### Which biaxial strain in the (001) plane gives TiSi (Cmmm) the volume per atom I wanted

I searched for the biaxial strain in the (001) plane at which the volume per atom of TiSi (Cmmm) comes to 14.9 Å³, with a tolerance of 0.1 Å³, running SCAN in VASP. The only settings I can do runs at are -1, 0, +1 and +2 %.

At 0 % the first calculation gives 14.6 Å³. So far the value is too low. We know that stretching a crystal usually gives it more volume, so the next setting I tried was +2 %. It gave 14.9 Å³. That is within the tolerance, so I stopped there.